Setting the static permittivity of KSrCO3F (P-6m2) by means of strain along [0001] under uniaxial stress

This section looks for the strain along [0001] under uniaxial stress that gives KSrCO3F (P-6m2) a static permittivity of 10.4, within 0.1. All runs use r2SCAN in the unnamed code. Calculations are available only at -0.75, 0, +0.75 and +1.5 %.

Run 1 is at 0 % and gives 11.2. The value so far is above the target. The direction of change is not yet known. A second run at +1.5 % gives 10.1. The last two runs define a straight line. It meets the target at about +1.09 %. The next run is at +0.75 %, the nearest available setting, and gives 10.4. The result matches the target of 10.4 within the tolerance. No further run is needed.